Which of 12 crystals that contain fluorine has a mean nearest-neighbour distance of 2.191 Å, within 0.030 Å? We calculate mean nearest-neighbour distance for one candidate at a time, at the SevenNet-0 level with SevenNet 0.13.0.

Below, the candidates are listed with their known mean atomic mass.

```
candidate,mean atomic mass (u)
Na2CeTe2F (Cmmm),76.72
RbCaCO3F (P-6m2),29.22
Li2Ag3F6 (C2/m),41.04
Tl2SnPbF6 (P4/mmm),84.87
CsNaPb2F6 (R3),68.43
ScAuF4 (R-3m),52.99
InAsOF5 (C2/m),37.59
BaZnPF (P4/nmm),63.17
Rb2LiFeF6 (P-3m1),34.77
LaH2F (P6/mmm),39.98
SrCaF4 (P4/mmm),33.95
Ti4HF7 (P-43m),27.12
```

Among crystals that contain fluorine, a higher mean atomic mass has mostly gone with a larger mean nearest-neighbour distance in earlier results. The choice of candidates follows this trend.

We begin with Tl2SnPbF6, obtaining 2.548 Å. Since the value is too high, BaZnPF is tried next, having a lower mean atomic mass of 63.17 u. It yields 2.594 Å. Against expectation, BaZnPF moves the result away from the target, so more than mean atomic mass is at work. The search proceeds. Next is InAsOF5, whose mean atomic mass of 37.59 u is lower. Its result is 1.884 Å. From a straight line through the two latest points, the target lies near a mean atomic mass of 48.65 u. We calculate ScAuF4, at 52.99 u, and obtain 2.190 Å. Matching the target of 2.191 Å, this crystal is the one sought, found after four runs.